Finding a crystal with a set formation energy among crystals that contain aluminium

The search covers 13 crystals that contain aluminium, looking for a formation energy of −0.6401 eV/atom within 0.1000 eV/atom. I calculated the formation energy for one candidate at a time, with PBE in VASP.

The mean atomic mass of every candidate was known beforehand. Here it is:

| candidate | structure | mean atomic mass (u) |
|---|---|---|
| La3TiAl2O9 | P4/mmm | 44.2 |
| Al2Ga2P3N | Cm | 37.5 |
| Hf6AlBSb | P-6 | 136.7 |
| TiVAlNi2 | P4_2/mnm | 48.6 |
| BeAl2O4 | P2_1/m | 18.1 |
| Y2AlRuO6 | Fm-3m | 40.2 |
| AlSb | Immm | 74.4 |
| AlGa2In3N6 | P3m1 | 49.6 |
| YAlIn2N4 | I4/mmm | 50.2 |
| Al3CuRh | P-3m1 | 49.5 |
| Al4PtIr2 | C2/m | 98.2 |
| Al2GaCl9 | P-3m1 | 36.9 |
| Al2In3P5 | Imm2 | 55.3 |

For crystals that contain aluminium, earlier results suggest a trend: the mean atomic mass and the formation energy tend to rise together, so those with a higher mean atomic mass mostly have a higher formation energy. This guides which one to pick. The search begins with Y2AlRuO6. Its formation energy is −2.4608 eV/atom. That is too low, so the next candidate should have a higher mean atomic mass: Al4PtIr2, with a mean atomic mass of 98.2 u. It gives −0.5865 eV/atom. This crystal is the answer, since its result is within the tolerance of the target.